At which biaxial strain in the (001) plane does the minimum direct gap of NbInO4 (Cmmm) reach 4.097 eV, within 0.020 eV? Calculations with HSE06@PBE in GPAW 26.7.0 answer this. Prior to the calculations, PBEsol was used to relax the crystal structures. Runs could be performed at -1, 0, +1 and +2 % and at no other settings.

The search begins at 0 %, which gives 4.054 eV. Since the value is too low and a single run gives no direction, a second one follows at +2 %, yielding 3.894 eV. On a straight line through the two latest results, the target falls at about -0.5 %, and the run at -1 %, the nearest available setting, gives 4.134 eV. No setting met the target. The neighbouring settings -1 % and 0 % bracket the target of 4.097 eV, but neither result falls within the tolerance. The closer of the two is -1 %, with 4.134 eV, and a straight line between the two results reaches the target at about -0.5 %.